Which of 16 crystals that contain aluminium has a minimum direct gap of 2.0 eV, within 0.1 eV? To answer this, the minimum direct gap is calculated for one candidate at a time with r2SCAN in GPAW. For the relaxation of the structures, which was done first, PBEsol was used.

Each candidate's mean atomic mass, known beforehand, is given in the following table.

| candidate | mean atomic mass (u) |
|---|---|
| AlGa3O6 (Cm) | 33.2 |
| YAlS3 (R-3c) | 42.4 |
| YAl2GaN4 (P-42m) | 33.6 |
| Al2GaAsP2 (I-4m2) | 43.4 |
| Al2InSb3 (Imm2) | 89.0 |
| GaAlN2 (R-3m) | 31.2 |
| YAlSe3 (R-3c) | 70.6 |
| AlGa2As2P (I-4m2) | 57.9 |
| AlGaInAs3 (Cm) | 72.7 |
| Al2GaSb3 (Cc) | 81.5 |
| BaZrAl2O6 (I-42m) | 37.9 |
| Al2GaIn3P6 (P3m1) | 54.5 |
| AlGa5N6 (Cm) | 38.3 |
| AlGa2P3 (P6_3mc) | 43.2 |
| Al2InN3 (I-4m2) | 35.1 |
| AlNO4 (P2_1) | 17.5 |

Guided by earlier results for crystals that contain aluminium, in which a higher mean atomic mass mostly came with a smaller minimum direct gap, the search picks its candidates accordingly.

For the first candidate, Al2GaSb3, the minimum direct gap comes out as 1.3 eV. The value is below the target. Moving to a lower mean atomic mass, the search turns to YAlSe3 (70.6 u), which gives 1.1 eV. With YAlSe3, the value moves away from the target despite the rule of thumb, so the mean atomic mass cannot be all that counts. The search proceeds. Since the result falls short of the target, the next candidate is AlGa2As2P, with a lower mean atomic mass of 57.9 u. Its result is 1.8 eV. From a straight line through the two latest points, a mean atomic mass of about 54.3 u is expected to meet the target. Next comes Al2GaIn3P6, whose mean atomic mass of 54.5 u is the closest available, with a result of 1.2 eV. The rule of thumb fails for Al2GaIn3P6, whose result moved away from the target, indicating that the mean atomic mass does not account for everything. More candidates follow. A lower mean atomic mass is needed after this low result, and AlGa2P3, at 43.2 u, is calculated next, giving 2.1 eV. This crystal is therefore the one sought, and the search ends.